Tuning the density of VWSe2S2 (P3m1) through the biaxial strain in the (0001) plane

For VWSe2S2 (P3m1), the biaxial strain in the (0001) plane is varied until the density reaches 6.58 g/cm³ within 0.02 g/cm³, with each run calculated by rev-vdW-DF2 in VASP. The choice is limited to -1.2, 0, +1.2 and +2.4 %, because runs were possible only at these settings.

We start at 0 %, which gives 6.71 g/cm³. Up to this point the value was too high. It is known that stretching a crystal usually lowers its density, so the search moved to +2.4 % and obtained 6.46 g/cm³. A linear estimate from the last two runs puts the target at about +1.2 %, so the next run is at +1.2 %, the nearest setting available. It gives 6.58 g/cm³. This is within the tolerance, so the search ended after three runs.